To find which of 12 crystals of space group Cm has a band gap of 0.94 eV within 0.10 eV, candidates are calculated one at a time with HSE06 in VASP. Structural relaxation was done beforehand with PBE+D3(BJ), a different method from that of the calculations themselves.

The candidates and their known mean atomic mass are as follows:

| candidate | mean atomic mass (u) |
|---|---|
| W3MoS8 | 75.3 |
| Sb4Se3S3 | 82.0 |
| LiAlBr2Cl2 | 44.1 |
| MoTeSe | 100.8 |
| WMoO4 | 57.3 |
| Mo2SeS3 | 61.2 |
| In6TeSe2S3 | 89.2 |
| Bi4TeSeS4 | 117.1 |
| Ta2BiPS4O4 | 66.2 |
| W3Se2S4 | 93.1 |
| Bi4TeSe4O | 129.5 |
| In6Te5S | 113.2 |

The choice is guided by a trend seen in earlier results for crystals of space group Cm: those with a higher mean atomic mass mostly show a smaller band gap. The search starts with Mo2SeS3, whose band gap comes out as 1.32 eV. To bring the value down, a crystal with a higher mean atomic mass is chosen: Ta2BiPS4O4, at 66.2 u. It gives 3.02 eV. The result for Ta2BiPS4O4 moved away from the target, against the rule of thumb, so the mean atomic mass is not all that counts. The search continues. Since the value is too high, the search turns to a higher mean atomic mass, choosing In6Te5S (113.2 u). It gives 0.80 eV. That is too low, so a crystal with a lower mean atomic mass comes next: MoTeSe, whose mean atomic mass is 100.8 u. It gives 0.98 eV. This crystal is the one that was looked for, so the search ends after four runs.